Screening crystals of space group Cm for a target band gap

Using GLLB-SC in GPAW 26.7.0, we calculate the band gap of 10 crystals of space group Cm one by one until one reaches 0.453 eV within 0.100 eV. A relaxation with PBEsol precedes these calculations and fixes the structures.

For every candidate, we know the mean atomic mass in advance, as the table shows.

```
candidate      mean atomic mass (u)
Ge2SnTe3                      107.8
Ge2SeS                         64.1
AlGa5P6                        46.8
Zn4CdTe5                      101.2
Cd3Se2S                        87.9
Al4Sb3As                       68.5
Al3GaSb4                       79.7
Zn4Be2TeSe3S2                  59.0
MgZnS2                         38.5
Mg4Te3Se                       69.9
```

Earlier work on crystals of space group Cm shows the band gap mostly falling as the mean atomic mass rises, so candidates with a higher mean atomic mass are expected to have a smaller band gap.

Al4Sb3As comes first and gives 1.661 eV. The result exceeds the target. We therefore pick Cd3Se2S, whose mean atomic mass is higher at 87.9 u, and obtain 1.686 eV. The result for Cd3Se2S moves away from the target, against the rule of thumb, so the mean atomic mass is not all that counts. The search goes on. Since the value lies above the target, we choose a higher mean atomic mass and calculate Ge2SnTe3 (107.8 u), which gives 0.480 eV. That matches the target of 0.453 eV, and the search stops after three runs.